Here we search for the biaxial strain in the (001) plane that gives WMoO6 (P4/nmm) an in-plane stress of -6.3 GPa, within 1.0 GPa, using PBEsol in VASP 6.6.1. The choice is limited to -3, -1.5, +1.5 and +3 %, the only settings at which runs can be made.

At -3 %, the first result is -11.5 GPa.
Because more stretching needs more tensile stress, a value that is too low points to -1.5 %. That run gives -6.2 GPa.
This meets the target within the tolerance, and the search ends.
An interpolation between the runs puts exactly -6.3 GPa at about -1.53 %.